Objective: find the biaxial strain in the (0001) plane at which the density of Cd2TeSe (R3m) reaches 5.58 g/cm³ within 0.01 g/cm³. Each run is an r2SCAN+rVV10 calculation in the unnamed code. Runs are available only at the following settings: -2, -1, 0, +1 and +2 %.

First run: setting 0 %, result 5.70 g/cm³. Because stretching a crystal usually lowers its density, and the value obtained so far is too high, the search moves to +2 %. This run gives 5.58 g/cm³. This value lies within the tolerance around the target of 5.58 g/cm³, so the search stops here.